## Tuning the band gap of SrPtTeO6 (P312) by biaxial strain in the (0001) plane

For SrPtTeO6 (P312), we seek the biaxial strain in the (0001) plane giving a band gap of 3.037 eV, with a tolerance of 0.020 eV, from r2SCAN calculations carried out in the unnamed plane-wave code. Calculations are available only at -4.5, -3, -1.5 and 0 %.

A first run at 0 % returns 2.718 eV. At the extreme setting the first result was too low, which leaves settings on one side only. The next run, at -3 %, gave 3.048 eV. The result meets the target of 3.037 eV within the tolerance, ending the search after two runs. An interpolation between the runs puts the setting for exactly 3.037 eV at about -2.90 %.